Using PBEsol in VASP, we determined the strain along [1-100] under uniaxial stress required for the uniaxial stress of Sr4PtO6 (R-3c) to equal 2.211 GPa within 0.200 GPa. Runs are available at -2, -1, +1 and +2 % and at no other settings.

We began at +1 %, which yielded 1.173 GPa.

It is known that more stretching needs more tensile stress. With the current value too low, the search moved to +2 %, where the result was 2.303 GPa.

With this value inside the tolerance, the search was concluded.